### Finding the biaxial strain in its plane at which C (single layer) reaches a target maximum zone-centre phonon frequency without LO shift

To locate the biaxial strain in its plane at which C (single layer) attains a maximum zone-centre phonon frequency without LO shift of 1491.3 cm⁻¹ within 9.0 cm⁻¹, we performed PBEsol calculations in VASP 6.6.1 at several settings. Within the present set of calculations, the setting can take only the values 0, +0.8, +1.6 and +3.2 %, and values in between are not accessible.

The first run, at 0 %, gives 1579.1 cm⁻¹. With the first run placed at the outermost setting and its result above the target, every remaining candidate lies on one side. The next step is +1.6 %, and it gives 1487.8 cm⁻¹. The result therefore agrees with the target of 1491.3 cm⁻¹ within the tolerance, and no further runs are needed. If the runs are interpolated, the setting at which the value is exactly 1491.3 cm⁻¹ comes to about +1.539 %.